At which strain along [001] under uniaxial stress does the volume per atom of Mg2C (antifluorite) come to 13.071 Å³, to within 0.030 Å³? Calculations with PBEsol in Quantum ESPRESSO are used to answer this. Calculations are available only at the following settings: -3.6, -2.4, -1.2 and 0 %.

The search begins at 0 %, where the result is 13.285 Å³. So far the result is too high. It is known that stretching a crystal usually gives it more volume. The search therefore moves to -2.4 %, which yields 12.972 Å³.

A linear estimate based on the last two results places the target near -1.6 %. The closest setting that can be used is -1.2 %, and it yields 13.127 Å³. The search ends without a setting that satisfies the tolerance. The results for -2.4 % and -1.2 %, which are adjacent among the available settings, bracket the target of 13.071 Å³, yet both fall outside the tolerance. The nearest result is 13.127 Å³, at -1.2 %. A straight line between the two points meets the target at approximately -1.6 %.